### Choosing one of the crystals that contain silver by its maximum atomic spin moment

My aim was to find a crystal among 11 crystals that contain silver with a maximum atomic spin moment of 2.719 μB, allowing a deviation of 0.100 μB. Each candidate was calculated separately with LDA in SIESTA. From earlier calculations, I already knew the volume per atom of each candidate. These values are listed here:

```
candidate,structure,volume per atom (Å³)
Al2CoAg,P4/mmm,13.215
Ni2CuAg,F-43m,11.755
Co2CuAg3,P2/m,13.470
AgMoP2Se6,C2,22.544
CoAg4,I4/m,15.033
Cr2CuAgSe4,Cm,18.953
CoAg,WC type,13.355
AlCo2Ag3,P2/m,13.613
NiAg,WC type,13.233
MnAg2SnS4,I-42m,21.762
TaCoAgRu,Pmmm,13.779
```

For crystals that contain silver, earlier results suggest that the maximum atomic spin moment is mostly larger when the volume per atom is larger. I used this rule to pick candidates. For Co2CuAg3, the first candidate, I got a maximum atomic spin moment of 1.644 μB. To bring the result up, I went to CoAg4, which has a larger volume per atom (15.033 Å³). Its result was 1.648 μB. The value was too low. I therefore picked Cr2CuAgSe4, with a larger volume per atom of 18.953 Å³, and got 2.893 μB. In the end, the search gave no crystal in the range I needed. My results and the search rule placed the wanted volume per atom between 15.033 Å³ and 18.953 Å³, and none of the candidates still open to me has a value there. The nearest result I obtained belongs to Cr2CuAgSe4, with 2.893 μB.